### The pressure at which BN (zinc blende) reaches a target lattice parameter a

We look for the pressure at which the lattice parameter a of BN (zinc blende) reaches 3.583 Å within 0.001 Å, and answer this with PBEsol calculations in Quantum ESPRESSO. Only the settings 0, 2, 4, 6 and 8 GPa are open to calculation.

The first run, at 0 GPa, gives 3.607 Å. So far the result is too high, and pressure usually shortens the lattice parameters. The search therefore continues with 2 GPa and obtains 3.601 Å. The last two runs, joined by a straight line, point to about 8.0 GPa. At 8 GPa, the nearest available setting, the result is 3.583 Å. The value falls within the tolerance, and the search concludes here.